We want to find the strain along [111] under uniaxial stress at which the mean nearest-neighbour distance of SiSn (zinc blende) reaches 2.6332 Å, within 0.0010 Å. To answer this, we run PBE calculations in VASP 6.6.1. The settings open to us are limited to -1, 0, +1 and +2 %, so only these can be considered.

We start with 0 % and obtain 2.6277 Å.

The result is too low. Physics helps with the next choice here: stretching a crystal usually moves its atoms apart. Following this, we move to +2 %, which gives 2.6332 Å. The result is within the tolerance of the target value, so no further runs are needed. In total the search took two runs.